Among 12 crystals that contain cobalt, which has a mean nearest-neighbour distance of 2.24 Å? We accept a deviation of 0.03 Å. The mean nearest-neighbour distance comes from PBE calculations in Quantum ESPRESSO, one candidate at a time.

The candidates and their known mean atomic mass are as follows.

```
candidate             mean atomic mass (u)
Ba2CoNiTe4 (P4mm)                      113
V2Co2SiSn (P-4m2)                       61
Co3Ni3Cu2 (R-3m)                        60
AlCo2O4 (spinel)                        30
ZrCoP (half-Heusler)                    60
CoNiP (P-62m)                           50
CaCdCo4O8 (F-43m)                       37
CoNi4Si10 (C2/m)                        38
V2CoNi3Sn2 (Pn-3m)                      72
CoRu4 (R-3m)                            93
TiNb3Co8 (P-4m2)                        67
FeCoF4 (Cmmm)                           32
```

A guide for crystals that contain cobalt: when the mean atomic mass is higher, the mean nearest-neighbour distance is mostly larger. Earlier results show this. The first candidate is CaCdCo4O8. Its mean nearest-neighbour distance comes out as 1.98 Å. The result falls short of the target, so a higher mean atomic mass is needed. Co3Ni3Cu2 has 60 u and gives 2.43 Å. The last two results, joined by a straight line, point to a mean atomic mass of about 50 u. Nearest among the remaining crystals is CoNiP, with 50 u. Its result is 2.22 Å. The target was 2.24 Å, and this crystal meets it. We stop after three runs.